### Searching among films that contain silicon for a given ionisation energy

Worked exercise: from a list of 10 films that contain silicon, identify one with an ionisation energy of 5.983 eV, give or take 0.200 eV. The calculations use rSCAN in VASP 6.6.1 and are done one by one. The crystal structures had been relaxed beforehand with PBE.

We begin with the band gap of each candidate, known from previous calculations and set out below.

| candidate | crystal structure | film | band gap (eV) |
|---|---|---|---|
| Si2GeN4(010) | P2_1/m | 7.5 Å | 1.2 |
| TiSiO4(010) | Cmmm | 12.7 Å | 1.4 |
| SiPbC2(11-20) | P3m1 | 3.4 Å | 0.8 |
| SiGe(110) | zinc blende | 21.8 Å, H-capped | 1.0 |
| Si2SnC3(100) | Imm2 | 9.7 Å | 0.5 |
| SiGeO4(100) | Cmmm | 15.3 Å | 3.1 |
| Si3Ge(010) | Imm2 | 19.3 Å, H-capped | 0.6 |
| BeSiN2(110) | I-42d | 5.8 Å | 3.4 |
| SnSiO4(100) | P2_1 | 9.3 Å | 3.0 |
| In2Si2O7(110) | C2/m | 15.7 Å | 2.7 |

For films that contain silicon, earlier results indicate that the ionisation energy is mostly higher where the band gap is larger. We let this steer the search. Starting with SiPbC2(11-20), the calculation gives 5.019 eV. That is too low, so we turn to a crystal with a larger band gap: TiSiO4(010), whose band gap is 1.4 eV. It gives 8.103 eV. Drawing a straight line through the two most recent results, we expect the target near a band gap of 1.0 eV. The closest remaining candidate is SiGe(110), at 1.0 eV, which yields 4.629 eV. A linear estimate from the last two results points to a band gap of roughly 1.2 eV. Among those not yet tried, Si2GeN4(010) lies nearest with 1.2 eV, and we obtain 6.115 eV. This is the crystal that meets the target of 5.983 eV, and we stop after four runs.